Matching a prescribed maximum zone-centre phonon frequency without LO shift within crystals of space group R3m

This section identifies which of 17 crystals of space group R3m has a maximum zone-centre phonon frequency without LO shift of 411.30 cm⁻¹, within 20.00 cm⁻¹. The maximum zone-centre phonon frequency without LO shift is calculated for one candidate at a time with PET-OMat-S in UPET.

From earlier calculations, the candidates have the following values of bulk modulus.

| candidate | bulk modulus (GPa) |
|---|---|
| Al3Ga4As7 | 62.53 |
| InAuSb2 | 43.41 |
| InAuTe2 | 29.49 |
| ZrTi2Nb2N5 | 267.16 |
| MgZn4Se5 | 53.03 |
| TaNb2VN4 | 255.15 |
| Al2Cu2Pt | 125.93 |
| ScAl2In2N5 | 144.38 |
| NaTiBrN | 66.94 |
| Al4CoAs4Se | 60.79 |
| AgInTe2 | 33.40 |
| MoSiC2 | 201.74 |
| GaInSb2 | 39.39 |
| Sc2AlIn2N5 | 186.98 |
| Hg5TeSeS3 | 41.63 |
| TaVC2 | 198.87 |
| SrTiNi2Bi2 | 60.61 |

For crystals of space group R3m, previous results show a higher maximum zone-centre phonon frequency without LO shift in most cases where the bulk modulus is higher. This relation directs the search.

1. TaVC2 is taken first and gives 629.98 cm⁻¹.
2. As the result exceeds the target, the next candidate has a lower bulk modulus. This is ScAl2In2N5, at 144.38 GPa, which gives 769.76 cm⁻¹.
3. Against the expected trend, ScAl2In2N5 gives a result further from the target. The bulk modulus is evidently not the only factor, and the search goes on. Since the result is too high, InAuTe2 is chosen next for its lower bulk modulus (29.49 GPa). Its calculation yields 165.45 cm⁻¹.
4. A linear estimate from the last two results puts the target near a bulk modulus of 76.23 GPa. The nearest remaining candidate is NaTiBrN, at 66.94 GPa, which yields 401.05 cm⁻¹.

After four runs, the search ends with NaTiBrN, whose value of 401.05 cm⁻¹ meets the target.